## Finding the strain along [110] under uniaxial stress that gives In4Sb3P (P-43m) its wanted transverse strain

This search targets a transverse strain of 0.427 %, within 0.040 %, for In4Sb3P (P-43m). The variable is the strain along [110] under uniaxial stress, and LDA calculations in VASP 6.6.1 supply each value. We restrict the runs to -1.5, -0.75, +0.75 and +1.5 %, and no intermediate settings are computed.

The search starts at +1.5 %, where the result is -0.446 %. The value so far is too low. Since a crystal that is stretched in one direction usually shrinks across it, the search moves to +0.75 %, which gives -0.222 %. Drawing a straight line through the two latest results puts the target near -1.42 %. At -1.5 %, the closest setting on offer, the result is 0.440 %. The value now falls within the tolerance, which ends the search after three runs.